### Al3Co2Ag (Cm): pressure required for a specified density

For Al3Co2Ag (Cm), the pressure is varied until the density reaches 6.52 g/cm³ within 0.01 g/cm³. All runs use PBEsol in CP2K. Calculations can be performed at 0, 1.5, 3 and 4.5 GPa only.

The initial run is made at 0 GPa and gives 6.41 g/cm³. The result is too low, and because pressure raises the density, the search moves to 1.5 GPa. This run gives 6.48 g/cm³. Drawing a straight line through the last two results puts the target near 2.4 GPa. The next run uses 3 GPa and gives 6.54 g/cm³. Between 1.5 GPa and 3 GPa the result passes the target of 6.52 g/cm³, but both values stay outside the tolerance and no further setting is available. The best result is 6.54 g/cm³, at 3 GPa. A straight line through the two results reaches the target at about 2.5 GPa.